Target: shear modulus of 55.18 GPa, tolerance 4.00 GPa, among 10 crystals of four elements. Shear modulus is computed per candidate, using MACE-MPA-0 in MACE.

Earlier calculations supply volume per atom for all candidates, listed below.

```
candidate            volume per atom (Å³)
PtIrSiGe (Pmc2_1)                    15.5
HfTi2CN2 (P-3m1)                     10.5
Al3B3AsP5 (Pmm2)                     16.2
Ba3Zr2HfO9 (P4/mmm)                  15.2
Co2Ni2PdPt3 (P4mm)                   13.4
SiGe2SnO8 (C2)                       16.9
TiSn3Se2S6 (Cm)                      23.9
HfNb2CN2 (I4mm)                      11.4
Al2FeRuO6 (R3)                        9.8
FeCoNi2B2 (Fmm2)                      8.8
```

Earlier results on crystals of four elements show a trend: where volume per atom is larger, shear modulus is mostly lower. Candidates are chosen with this in mind. Run 1, FeCoNi2B2: 115.93 GPa. The result is above target, so Co2Ni2PdPt3, with a larger volume per atom of 13.4 Å³, is next. It gives 90.55 GPa. This is too high, so a crystal with a larger volume per atom comes next: Al3B3AsP5, whose volume per atom is 16.2 Å³. It gives 40.81 GPa. The last two points, joined by a straight line, reach the target at volume per atom ≈ 15.4 Å³. Next PtIrSiGe (15.5 Å³): 72.41 GPa. After four runs, the search stops here. The trend in the results and the search rule place the wanted volume per atom between 15.5 Å³ and 16.2 Å³, and no untried crystal has a value there. The nearest was Al3B3AsP5's, at 40.81 GPa.